The band gap of Sb4Te2SeS3 (single layer) is to be brought to 0.739 eV, within 0.008 eV, by adjusting the strain along a shortest lattice vector under uniaxial stress. Each setting is calculated with SCAN using VASP. Before these calculations, the crystal structures were relaxed with PBEsol. Calculations are available only at the following settings: 0, +1, +2 and +4 %.

At 0 %, the first run yields 0.776 eV.
The search proceeds to +2 % and obtains 0.711 eV. This follows from the first run, made at the edge of the range, having returned too high a value, which left only one side to explore.
A linear estimate from the last two runs puts the target at about +1.1 %. The closest setting available is +1 %, and it gives 0.744 eV.
As this falls within the tolerance, the search is complete.